Finding the share of Ti replaced by Nb that gives Ti3Al5Co4 (Pm) the wanted volume per atom

The goal is a volume per atom of 14.18 Å³ for Ti3Al5Co4 (Pm), within 0.03 Å³. We vary the share of Ti replaced by Nb and calculate each setting with SevenNet-0 in SevenNet. Only 0, 33.3, 66.7 and 100 % are available as settings for the runs.

We begin with 33.3 %, which gives 13.75 Å³. This is too low, and one run does not show which way to go, so we try 0 % next. It gives 13.53 Å³.

The linear estimate from the last two runs points to about 98 %, so we run the nearest setting, 100 %, and get 14.16 Å³. That is close enough to the target of 14.18 Å³, and the search ends.